## Adjustment of strain along [1-100] under uniaxial stress to reach a specified mean nearest-neighbour distance for SiGe (P3m1)

For SiGe (P3m1), the strain along [1-100] under uniaxial stress yielding a mean nearest-neighbour distance of 2.3720 Å to within 0.0005 Å is sought. PET-OMAD-S calculations with UPET are used for this purpose. Only the settings -1.5, -1, -0.5 and 0 % were accessible to the calculations.

An initial run at −0.5 % yields 2.3791 Å.

The value obtained so far was too high. Since stretching a crystal usually moves its atoms apart, the search was moved to −1.5 %, where 2.3717 Å was obtained. With this value, the target of 2.3720 Å is reached within the tolerance after two runs, and the search was stopped.